My aim was a crystal with a maximum gap near the Fermi level of 1.845 eV, within 0.050 eV, chosen from 8 point defects in crystals that contain arsenic. I calculated each candidate's maximum gap near the Fermi level in turn with GFN1-xTB in tblite.

Before choosing, it helps to look at the change in volume per atom of the candidates, which earlier calculations have already supplied. The table below gathers them.

| candidate | crystal structure | defect | change in volume (%) |
|---|---|---|---|
| B5As2P3 | Imm2 | Se-doped, cell of 30 atoms | 1.513 |
| BAs | zinc blende | Ga-doped, cell of 32 atoms | 4.629 |
| B3AsN2 | Cm | Be-doped, cell of 36 atoms | -0.016 |
| B3AsP2 | Pmm2 | Ge-doped, cell of 24 atoms | 5.542 |
| B2AsN | P-4m2 | Te-doped, cell of 32 atoms | 4.179 |
| B6AsP5 | Cm | C-doped, cell of 36 atoms | -3.175 |
| GaB5As6 | Cm | Ge-doped, cell of 36 atoms | 0.274 |
| B3As2P | Imm2 | S-doped, cell of 30 atoms | -0.754 |

To pick the next candidate, I leaned on a pattern seen in earlier results for point defects in crystals that contain arsenic: where the change in volume per atom is larger, the maximum gap near the Fermi level is mostly smaller.

1. The first candidate is Ge-doped B3AsP2, and its maximum gap near the Fermi level comes out as 0.340 eV.
2. That is too low, so next comes a crystal with a smaller change in volume per atom: C-doped B6AsP5, with -3.175 %. It gives 1.858 eV.

This crystal fits the target of 1.845 eV, and I stopped there after two runs.